The question here is at which strain along [1-100] under uniaxial stress the uniaxial stress of SrAl2GaSi (P-3m1) comes to −1.48 GPa, to within 0.10 GPa. Calculations with PET-MAD-S 1.6 in UPET are used to find it. For this question, results are available only for -2, -1, +1 and +2 %.

At +2 %, the first calculation yields 1.02 GPa. The result is too high. Physics helps with the next choice here: more stretching needs more tensile stress. Following this, we move to +1 %, which gives 0.45 GPa. By a linear estimate through the last two runs, the target lies near −2.4 %. The run at −2 %, the nearest available setting, gives −1.42 GPa. This is within the tolerance, so the search ends here.

To close, the runs are set out below in the sequence in which they were done.

```
strain (%),uniaxial stress (GPa)
2,1.02
1,0.45
-2,-1.42
```